Which of these 15 crystals of space group R-3m reaches a Debye temperature of 264.3 K, within 40.0 K? We find out by running PBEsol in VASP on one candidate after another. The table lists the volume per atom of each candidate, as known from earlier calculations.

| candidate | volume per atom (Å³) |
|---|---|
| Y3InN4 | 13.8 |
| Ti2NbB6 | 8.6 |
| MgHf2B6 | 9.7 |
| BaSnF6 | 15.0 |
| Pb5TeSe4 | 29.4 |
| Cs2HgS2O6 | 17.8 |
| CdPb3Se4 | 26.8 |
| Ba2PI | 38.7 |
| Ti2VB6 | 8.1 |
| NaTaN2 | 11.8 |
| BaGeF6 | 13.7 |
| Ti2TaB6 | 8.6 |
| AgSbTe2 | 26.9 |
| MgGeO2 | 11.2 |
| BaSnS2 | 28.1 |

Among crystals of space group R-3m, a larger volume per atom mostly goes with a lower Debye temperature, according to earlier results. That helps us pick the next candidate. Starting with AgSbTe2, we get 189.8 K. That is too low, so next we take a crystal with a smaller volume per atom: CdPb3Se4, whose volume per atom is 26.8 Å³. It gives 191.9 K. Since the result is below the target, we pick Cs2HgS2O6, with a smaller volume per atom of 17.8 Å³. Result: 167.6 K. Cs2HgS2O6 does not follow the rule of thumb, as its result lies further from the target. So the volume per atom alone does not settle it, and we continue. Since the result is below the target, we pick BaSnF6, with a smaller volume per atom of 15.0 Å³. Result: 283.8 K. This crystal meets the target, and we stop after four runs.